# Finding the strain along [001] under uniaxial stress that gives Sr2TiNbO6 (P4/mmm) the desired transverse strain

Calculations with PET-OMAD-S in UPET were used to determine at which strain along [001] under uniaxial stress the transverse strain of Sr2TiNbO6 (P4/mmm) comes to -0.184 %, within 0.040 %. Runs are available at -2, -1, +1 and +2 % and at no other settings, which means the setting in question can only be one of these.

At -2 %, the first value obtained is 0.426 %. It is known that a crystal that is stretched in one direction usually shrinks across it. With the current value too high, this pointed the search toward +1 %, and the run there gave -0.200 %.

Since the value is within the tolerance, the search ends at this run, having used two runs in total. By interpolation between the runs, exactly -0.184 % would fall at about +0.92 %.